The question is at which strain along [110] under uniaxial stress the density of states near the Fermi level of Pt (fcc) reaches 1.687 states/eV per atom, within 0.010 states/eV per atom. We answer it with PBEsol calculations in FLEUR. For this question, only the settings 0, +1.5, +3 and +4.5 % are open to us in the runs.

The starting point is +1.5 %, with a result of 1.757 states/eV per atom. The value is above the target. A single run does not show the direction, so we try +3 % next and obtain 1.715 states/eV per atom. A straight line through the two latest points gives about +4.0 %. We run the nearest available setting, +4.5 %, and get 1.643 states/eV per atom. The search ends without a match. The settings +3 % and +4.5 % are neighbours, and the target of 1.687 states/eV per atom lies between their results, but neither result is within the tolerance. The closer of the two is +3 %, with 1.715 states/eV per atom. A straight line between the two results reaches the target at about +3.6 %.